Here is how I looked for the biaxial strain in the (111) plane that brings the band gap of CaMgGe (half-Heusler) to 0.590 eV, within 0.004 eV. All runs used PBEsol in GPAW 26.7.0. Only -3, -2, -1 and 0 % are available as settings for these runs.

At −1 %, the first result was 0.619 eV. Since the value was too high and a single run gives no direction, I tried 0 % next and got 0.641 eV. From a linear estimate through the last two runs, the target should be at about −2.3 %. At −2 %, the nearest available setting, the result was 0.589 eV. Since that falls inside the tolerance, no further runs were needed. In total it took three runs.